A crystal with an effective electron mass of 0.562 mₑ, within 0.010 mₑ, is sought among 9 crystals of space group Pm. One candidate at a time is calculated with PBEsol in the unnamed code.

We list the band gap of the candidates in the table below. The values are taken from earlier calculations.

| candidate | band gap (eV) |
|---|---|
| YScAlGaN4 | 1.78 |
| Mg8TeSeS6 | 1.95 |
| La2LuYO6 | 3.89 |
| Si4GePbN8 | 1.52 |
| Cs2AsPH4O8 | 4.35 |
| HfSiSn2O8 | 1.92 |
| Pb2TeS | 0.40 |
| Bi4IBr3O4 | 2.19 |
| Ta3NbO10 | 2.07 |

Earlier results for crystals of space group Pm show that those with a larger band gap mostly have a larger effective electron mass. This guides the choice among the candidates.

Candidate 1 is YScAlGaN4. Its effective electron mass is 0.306 mₑ.

The result is below the target. A larger band gap is chosen next: Bi4IBr3O4, with 2.19 eV, which gives 0.559 mₑ.

The result agrees with the target of 0.562 mₑ within the tolerance. This crystal is the one looked for.